# Finding the biaxial strain in the (11-20) plane for a target density in MnZnSe2 (P3m1)

This search concerns MnZnSe2 (P3m1) and its density. The target is 4.988 g/cm³, with a tolerance of 0.005 g/cm³. The setting to vary is the biaxial strain in the (11-20) plane, and the runs use PBEsol in GPAW. Calculations are available only at -2.4, -1.6, -0.8 and 0 %.

The first run is at 0 %. It gives 4.918 g/cm³. At this point the value is too low. The relevant fact is that stretching a crystal usually lowers its density. This points to -1.6 % as the next setting. The run gives 4.986 g/cm³. That meets the target of 4.988 g/cm³. No further runs are needed.